The question was at which strain along [010] under uniaxial stress the transverse strain of ZrTiSn2O6 (Pmm2) reaches 1.609 %, within 0.100 %. It was answered by calculations with r2SCAN in VASP 6.6.1. The answer has to be looked for among -3, -1.5, +1.5 and +3 %, since runs are possible at these settings only.

The first run, at -1.5 %, gave 0.739 %. The run so far gave a value that is too low, and a crystal that is stretched in one direction usually shrinks across it. This points towards -3 %, which was run next and gave 1.545 %. This agrees with the target of 1.609 % within the tolerance. In total, two runs were made.